We determine, with SevenNet-l3i5 calculations in SevenNet 0.13.0, the biaxial strain in the (001) plane that brings the mean nearest-neighbour distance of ZnO2 (Pa-3) to 1.689 Å within 0.002 Å. Calculations are available only at -4.5, -3, -1.5 and 0 %.

The first run, at 0 %, gives 1.713 Å. So far the value is too high. The next setting, -1.5 %, is chosen on the side indicated by the fact that stretching a crystal usually moves its atoms apart, and it gives 1.700 Å.

A straight line through the last two runs reaches the target at about -2.8 %. The nearest available setting is -3 %, which gives 1.688 Å. The result lies within the tolerance, so the search stops here.

All runs from this section are summarized below in chronological order.

```json
[
  {"strain (%)": 0, "mean nearest-neighbour distance (Å)": 1.713},
  {"strain (%)": -1.5, "mean nearest-neighbour distance (Å)": 1.700},
  {"strain (%)": -3, "mean nearest-neighbour distance (Å)": 1.688}
]
```